**Among crystals of space group Pnma: which crystal has the band gap on the k-point mesh we need**

Here we search 13 crystals of space group Pnma for a band gap on the k-point mesh of 1.1 eV. The tolerance is 0.1 eV. We calculate one candidate after the other with PBE+U in VASP 6.6.1. A gap below 0.1 eV counts as zero.

We do not need to calculate the mean atomic mass. It is known for all candidates:

| candidate | mean atomic mass (u) |
|---|---|
| VNiAgO4 | 40 |
| EuCdPd | 124 |
| LiMnAsO4 | 29 |
| SrCrSbO4 | 46 |
| GdCrO3 | 51 |
| VTl2O3 | 85 |
| VSO4F | 24 |
| EuGaPt | 139 |
| MnAlGeO4 | 31 |
| KCoPbO4 | 53 |
| CrTlO3 | 61 |
| LiNiNO4 | 21 |
| EuMgTl | 127 |

Earlier results for crystals of space group Pnma show that those with a higher mean atomic mass mostly have a smaller band gap on the k-point mesh. We use this to guide the choice. We begin with EuCdPd and get 0.0 eV. That is too low. So next we pick a crystal with a lower mean atomic mass: VTl2O3, at 85 u. It gives 1.1 eV. It meets the target within the tolerance. We have found our crystal.